Selecting among crystals of space group P4/mmm that contain oxygen by elastic constant C11

The aim here is to find which of 9 crystals of space group P4/mmm that contain oxygen has an elastic constant C11 of 290 GPa within 2 GPa, calculating the elastic constant C11 with PBEsol in the unnamed code for one candidate at a time.

Previous calculations supply the formation energy for all candidates, listed in the table that follows.

```
candidate  formation energy (eV/atom)
Ce3ZrO8                        -3.466
NaLaSn2O6                      -2.151
BaHf2PbO6                      -2.981
Ba2ZrNbO6                      -3.155
Ba2NbFeO6                      -2.594
NaLaPb2O6                      -1.568
Ti2Pb2O5                       -2.114
Ti2GeSnO6                      -2.174
Mg5ZnO6                        -2.536
```

The choice of candidates was guided by a trend seen earlier for crystals of space group P4/mmm that contain oxygen: where the formation energy is higher, the elastic constant C11 is mostly lower.

The search begins with Ba2NbFeO6, which gives an elastic constant C11 of 310 GPa. The value is too high, which points to a crystal with a higher formation energy, and Ti2GeSnO6, whose formation energy is -2.174 eV/atom, yields 326 GPa. The result for Ti2GeSnO6 moved away from the target, against the rule of thumb, so the formation energy is evidently not all that counts. The search goes on. Since the result lies above the target, the next candidate has a higher formation energy. It is NaLaPb2O6, at -1.568 eV/atom, and it gives 218 GPa. The two most recent results, joined by a straight line, point to a formation energy near -1.972 eV/atom, and Ti2Pb2O5, with -2.114 eV/atom the closest of those left, gives 289 GPa. The value is close enough to 290 GPa to identify this crystal as the one sought, after four runs.